At what thickness of a film with (0001) faces does the work function of VSi2 (P6_222) reach 4.203 eV, within 0.004 eV? We answer this with calculations using PBEsol in Quantum ESPRESSO. Only the following settings are available for runs: 4.2, 6.3, 8.5 and 10.6 Å.

The first run, at 6.3 Å, gives 4.212 eV. The value is above the target. With only one run we do not yet know the direction, so we try 4.2 Å and obtain 4.418 eV. The last step went the wrong way, so we try 10.6 Å, on the other side. This gives 4.191 eV. Between 6.3 Å and 10.6 Å the value must pass the target. Trying 8.5 Å, we get 4.203 eV. We have reached the target of 4.203 eV within the tolerance, which ends the search.